**Screening crystals of space group P2_1/c by band gap**

Goal of this workflow: among 12 crystals of space group P2_1/c, find one whose band gap is within 0.100 eV of 2.835 eV. The candidates are calculated one at a time in the unnamed plane-wave code at the r2SCAN+rVV10 level. The following table gives the mean atomic mass of each candidate, known before the search starts.

```json
[
  {"candidate": "HC2", "mean atomic mass (u)": 8.3},
  {"candidate": "Sb2O5", "mean atomic mass (u)": 46.2},
  {"candidate": "ScAl2InO6", "mean atomic mass (u)": 31.0},
  {"candidate": "CoP2", "mean atomic mass (u)": 40.3},
  {"candidate": "HgP4", "mean atomic mass (u)": 64.9},
  {"candidate": "HCCl2", "mean atomic mass (u)": 21.0},
  {"candidate": "CrF2", "mean atomic mass (u)": 30.0},
  {"candidate": "OsAsS", "mean atomic mass (u)": 99.1},
  {"candidate": "SiS2", "mean atomic mass (u)": 30.7},
  {"candidate": "BaSnS2", "mean atomic mass (u)": 80.0},
  {"candidate": "TiO2", "mean atomic mass (u)": 26.6},
  {"candidate": "ZnPb2H6", "mean atomic mass (u)": 54.0}
]
```

Earlier results for crystals of space group P2_1/c show that those with a higher mean atomic mass mostly have a smaller band gap. This guides which candidate to try next.

1. First up is ZnPb2H6. The calculation gives a band gap of 1.137 eV.
2. The result is below the target. Next is HCCl2, whose mean atomic mass is lower at 21.0 u, and it comes out at 5.475 eV.
3. A straight line through the last two results puts the target at a mean atomic mass of about 41.1 u. Of the candidates left, CoP2 comes nearest with 40.3 u, and it gives 0.571 eV.
4. The last two results, joined by a straight line, point to a mean atomic mass near 31.4 u. Running ScAl2InO6, whose mean atomic mass of 31.0 u is the nearest among those left, gives 2.831 eV.

This is the crystal we were looking for, and the search ends here.